Which of 8 films with (11-20) faces that contain sulfur attains an electron affinity of 3.66 eV, within a tolerance of 0.06 eV? Candidates are calculated in turn, at the WC level in GPAW. All structures had been relaxed beforehand at the r2SCAN level.

Previous calculations provide the band gap for all of the candidates. These values are given below.

| candidate | crystal structure | film | band gap (eV) |
|---|---|---|---|
| MgS2(11-20) | R-3m | 9.8 Å | 1.028 |
| ZnPbS2(11-20) | R3m | 7.8 Å | 1.667 |
| MgHg2S3(11-20) | P3m1 | 8.2 Å | 1.355 |
| Zn2BeSeS2(11-20) | P3m1 | 3.7 Å | 3.477 |
| MgZnSeS(11-20) | R3m | 8.1 Å | 2.477 |
| MgBeHgS3(11-20) | P3m1 | 5.8 Å | 2.084 |
| ZnHgSeS(11-20) | P3m1 | 8.1 Å | 1.396 |
| YTlS2(11-20) | R-3m | 7.9 Å | 1.840 |

Which candidate to try is decided with reference to films with (11-20) faces that contain sulfur, for which earlier work shows that a larger band gap is mostly accompanied by a smaller electron affinity. For MgHg2S3(11-20), the first crystal calculated, the electron affinity is 4.54 eV. Being too high, the result points towards a larger band gap. The choice falls on MgZnSeS(11-20) (2.477 eV), which gives 3.64 eV. The target of 3.66 eV is matched to within the tolerance, and the search among the crystals stops here.